### Searching crystals of space group R-3 for a wanted elastic constant C11

This search covers 10 crystals of space group R-3. The goal is an elastic constant C11 of 86.85 GPa, within 10.00 GPa. Candidates are calculated one at a time with r2SCAN in the unnamed plane-wave code.

Earlier calculations give the volume per atom of every candidate. These values are listed below.

```
candidate  volume per atom (Å³)
ZnSnO3                    11.40
PdSnH6                    11.41
MgSiO3                     8.76
Sn                        31.47
MgSnO3                    11.29
MgGeO3                     9.70
Lu3GaO6                   12.75
ScAl3O6                    9.79
ScAlO3                    10.03
Al6Ru                     14.84
```

We know something about crystals of space group R-3 from earlier results. When their volume per atom rises, their elastic constant C11 mostly falls. So a candidate with a larger volume per atom likely has a lower elastic constant C11. Lu3GaO6 is calculated first. Its elastic constant C11 is 294.61 GPa. The result is above the target. The next candidate should have a larger volume per atom. We take Al6Ru, whose volume per atom is 14.84 Å³. It gives 235.14 GPa. This is too high. So we pick a crystal with a larger volume per atom: Sn, with 31.47 Å³. It gives 80.24 GPa. The value agrees with 86.85 GPa within the tolerance. So this crystal is the one we wanted.